The search concerns which of 10 crystals that contain gallium has a Debye temperature of 423 K to within 9 K. Candidates are evaluated one by one using PET-OMat-S in UPET 0.3.1. For every candidate, the mean atomic mass is already available and is listed below.

| candidate | structure | mean atomic mass (u) |
|---|---|---|
| Li2GaNi3 | R-3m | 43.28 |
| Ga3Sb2P | Imm2 | 80.61 |
| Ga7As3P4 | R3m | 59.77 |
| AlGa2In3Te6 | Cm | 106.37 |
| Li4Al2Ga2Te5Se3 | P1 | 68.51 |
| AlGa2InSb4 | Cm | 96.04 |
| Al5Ga2InAs2P6 | P1 | 45.30 |
| GaIn2Sb2N | P3m1 | 92.81 |
| Ga3InSb2As2 | Amm2 | 89.67 |
| Ga7Sb4P3 | R3m | 76.29 |

Earlier results for crystals that contain gallium show that a higher mean atomic mass mostly goes with a lower Debye temperature, and this trend is used to guide the choice of candidates. For Ga7Sb4P3, chosen as the starting candidate, the Debye temperature is found to be 285 K. The result lies below the target, and the next candidate is therefore Li2GaNi3, whose mean atomic mass is lower at 43.28 u. A value of 417 K is obtained. This crystal is therefore the one sought, and the search was ended after two runs.